This section follows a search for the biaxial strain in its plane that brings the mean nearest-neighbour distance of HfPt3Se8 (single layer) to 2.5514 Å, with a tolerance of 0.0006 Å, based on PET-OMat-S runs in UPET 0.3.1. Runs are available at 0, +0.8, +1.6 and +2.4 % and at no other settings, which means the setting in question can only be one of these.

The initial run is made at 0 % and gives 2.5474 Å.

It is known that stretching a crystal usually moves its atoms apart. With the current value too low, this pointed the search toward +0.8 %, and the run there gave 2.5514 Å.

The result is within the tolerance of the target, which concludes the search.